For Mg2ZnCl6 (C2/m), the volume per atom depends on the biaxial strain in the (001) plane. The aim is to find the setting that gives 22.33 Å³ within a tolerance of 0.06 Å³, and PBE+D3(BJ) calculations in VASP are used for this. The settings at which a calculation may be performed are restricted to -2, -1, 0, +1 and +2 %.

A starting value of 22.07 Å³ is obtained at +1 %.

The next setting is fixed by the observation that stretching a crystal usually gives it more volume. As the present value is too low, the run is made at +2 %. It gives 22.36 Å³.

This value is accepted, as it lies within the tolerance of the target.

Interpolation between the calculated points places exactly 22.33 Å³ at roughly +1.90 %.